**Share of Sn replaced by Ge as a control on the lattice parameter a of Si5Sn3 (Pm)**

Using PBE in VASP, we look for the share of Sn replaced by Ge that brings the lattice parameter a of Si5Sn3 (Pm) to 5.6740 Å, within 0.0200 Å. We restrict the search to 0, 33.3, 66.7 and 100 %, since these are the only settings at which a run is possible.

Our first setting is 100 %. It gives 5.5525 Å. Our first choice is the setting at one end of the range, and the result is too low. Only one side is left to search. We continue with 66.7 %, which gives 5.6692 Å. The result matches 5.6740 Å within the tolerance, which ends the search.